Which of 13 crystals of space group R3 has a band gap of 1.75 eV, within 0.20 eV? To answer this, the band gap of one candidate after another is calculated with PBEsol in FLEUR. All crystals were first relaxed with PBE, and the calculations were then performed on the relaxed structures. The table below gives the known mean atomic mass of every candidate.

```
candidate	mean atomic mass (u)
LaYCr2O6	42.8
GaBi3O6	79.3
CdCuSn2O6	50.9
ScIn3O6	48.5
ScAl2GaO6	26.5
NaLiNb2O6	31.2
Cd2GeSnO6	51.2
Co3NiGe4	65.8
Si7Sn	39.4
CuAuSn2	124.5
Al3Co4Si	43.1
LuAl2GaO6	39.5
Sc3GaO6	30.1
```

In earlier results for crystals of space group R3, candidates with a higher mean atomic mass have mostly had a smaller band gap. This is used here to narrow the choice.

The first calculation, for ScAl2GaO6, yields a band gap of 4.12 eV.

As the result exceeds the target, we turn to a crystal with a higher mean atomic mass, namely Co3NiGe4 (65.8 u), which yields 0.00 eV.

A straight line through the last two results puts the target at a mean atomic mass of about 49.1 u. Of the candidates left, ScIn3O6 (48.5 u) comes nearest, and it gave 1.96 eV.

A straight line through the last two results puts the target at a mean atomic mass of about 50.4 u. Of the crystals left, CdCuSn2O6 comes nearest (50.9 u), and it gives 0.00 eV.

The closest that any computed crystal came was 1.96 eV, for ScIn3O6. The earlier results and the search rule suggest that a crystal meeting the target of 1.75 eV would have a mean atomic mass between 48.5 u and 50.9 u. As no untried candidate lies between these two values, the search ends at this point with no crystal found.